## Screening crystals that contain germanium by minimum direct gap

Using PW91 in ABINIT 10.8.3, I calculated the minimum direct gap for one candidate at a time, to find which of 10 crystals that contain germanium reaches 4.3 eV within 0.1 eV. Before these calculations, the structures were relaxed with PBEsol.

The mean atomic mass is already known for every candidate and is listed below:

```
candidate        structure  mean atomic mass (u)
SiGe           zinc blende                  50.4
ZrGeO4               I-4m2                  38.0
Si3Ge3N8                R3                  29.6
Sr2CaGa3Ge3H3           R3                  53.8
Au2GeO2               C2/c                  99.7
HfTiGe2O6           P4/mmm                  46.8
SiGeO4               F-43m                  27.5
Hf5GeN8                 Pm                  76.9
CsTlGe2Cl6          P4/mmm                  69.5
SiGe3               P6_3mc                  61.5
```

To choose the next candidate, I relied on earlier results for crystals that contain germanium: those with a higher mean atomic mass mostly show a smaller minimum direct gap.

The first calculation, for Si3Ge3N8, gave 3.2 eV.

This value is too low. A lower mean atomic mass was called for, so I chose SiGeO4, at 27.5 u, which gave 4.3 eV.

This crystal is therefore the one sought, found after two runs.